This search concerns Si5PbN8 (R-3m): which biaxial strain in the (0001) plane brings its in-plane stress to 3.081 GPa, within 0.700 GPa? Each run is a calculation with GFN1-xTB in tblite. Runs can be carried out at the following settings only: -1.5, -0.75, +0.75 and +1.5 %.

The initial run at +1.5 % gives a value of 6.610 GPa. As more stretching needs more tensile stress, and the present result is too high, the setting −0.75 % lies on the appropriate side. Its run gives −3.587 GPa.

The last two runs, joined by a straight line, point to about +0.72 %. At +0.75 %, the nearest setting available, the result is 3.397 GPa. This agrees with the target of 3.081 GPa within the tolerance. The search stops.